Here the aim is to find, among 9 crystals that contain silicon, one with an effective hole mass of 1.866 mₑ, within 0.060 mₑ. The calculations use LDA in Quantum ESPRESSO and cover one candidate at a time. The following table collects known values. It lists the band gap of each candidate, as found in earlier calculations.

| candidate | band gap (eV) |
|---|---|
| Si11Sn (C2) | 0.38 |
| GeSiC2 (P-4m2) | 1.44 |
| ZrSiSe4 (I4_1/amd) | 0.71 |
| SiSn3O8 (Immm) | 1.67 |
| SiSe2O6 (P2_1/c) | 4.22 |
| Si3N4 (Fd-3m) | 3.35 |
| Si2GeN4 (P2_1/m) | 3.80 |
| Li2SiN2 (I4/mmm) | 0.68 |
| Ca2SiGeO6 (Fm-3m) | 2.47 |

Earlier work on crystals that contain silicon gives a rule. A larger band gap mostly means a larger effective hole mass. The search follows this rule.

The search starts with GeSiC2. It gives 0.421 mₑ. This is too low. So the next candidate should have a larger band gap. It is SiSe2O6, with a band gap of 4.22 eV. It gives 2.661 mₑ. On a straight line through the last two points, the target lies at a band gap of about 3.23 eV. Si3N4, with 3.35 eV, is nearest among those left. Its result is 0.773 mₑ. A linear estimate from the last two results places the target near a band gap of 3.85 eV. The closest remaining candidate is Si2GeN4 (3.80 eV). It gives 1.129 mₑ. The search ended without a match. From the results so far and the search rule, the wanted crystal should have a band gap between 3.80 eV and 4.22 eV. None of the untried candidates lies in that range. The closest result was that of Si2GeN4, with 1.129 mₑ.